## Finding the biaxial strain in the (001) plane at which Li2CN2 (I4/mmm) reaches a wanted volume per atom

We look for the biaxial strain in the (001) plane at which Li2CN2 (I4/mmm) has a volume per atom of 11.1 Å³ (to within 0.1 Å³), using r2SCAN in VASP. Runs can be performed at -3, -1.5, 0, +1.5 and +3 %, but not at any intermediate setting.

Starting at 0 %, we obtain 11.6 Å³. The value we have is too high, and stretching a crystal usually gives it more volume. This places the next run at -3 %, which returns 11.1 Å³. That result meets the target of 11.1 Å³ within the tolerance, and we stop after two runs.